# Search among crystals with the rutile structure for a specified lattice parameter c

This memo reports a search among 11 crystals with the rutile structure for one with a lattice parameter c of 2.72 Å, to within 0.04 Å. Candidates are calculated one after another with PBEsol using GPAW.

Listed below is the mean atomic mass of each candidate, known in advance.

| candidate | mean atomic mass (u) |
|---|---|
| PbH2 | 70 |
| VO2 | 28 |
| PdO2 | 46 |
| NiF2 | 32 |
| Hf2N | 124 |
| NbO2 | 42 |
| TaO2 | 71 |
| SiO2 | 20 |
| PbBr2 | 122 |
| Ti2N | 37 |
| VSe2 | 70 |

As earlier results for crystals with the rutile structure show, a higher mean atomic mass usually means a larger lattice parameter c. Candidates are chosen with this in mind.

NiF2 was calculated first and gives 3.04 Å.

That is too high, so a crystal with a lower mean atomic mass is next: SiO2, with a mean atomic mass of 20 u. It gives 2.69 Å.

Since this crystal fits, the search stops after two runs.